Here is how I searched 10 crystals that contain copper for a Young's modulus of 51.7 GPa, to within 3.0 GPa. Each candidate was calculated separately with MACE-MPA-0 in MACE 0.3.16. The table below lists the volume per atom of each candidate, which I took from earlier calculations.

```
candidate,structure,volume per atom (Å³)
TaCu,C2/m,15.330
Mg3Cu8Pd,P-4m2,14.146
Zn2Cd3CuO6,P3m1,14.453
AlGa2Cu3O6,C2/m,11.073
Cu3Au3Sn5Sb,P3m1,21.747
CaZnCu4O6,Pmm2,11.645
Th2Cu,I4/mcm,26.055
CuInS2,Aem2,21.942
La2Cu2Ag,P4/mbm,23.750
CuSn4,Ccce,24.645
```

The choice was guided by earlier results on crystals that contain copper: those with a larger volume per atom mostly have a lower Young's modulus.

The first crystal I calculated was Zn2Cd3CuO6, which gave 58.1 GPa. The result exceeded the target, and a candidate with a larger volume per atom was chosen, TaCu at 15.330 Å³. This gave 107.2 GPa. TaCu moved the result away from the target despite its volume per atom, which shows that volume per atom isn't the whole story. The search went on from there. A larger volume per atom should lower the result. Candidate La2Cu2Ag (23.750 Å³) gives 50.9 GPa. So this one fits, and I did not need to look further.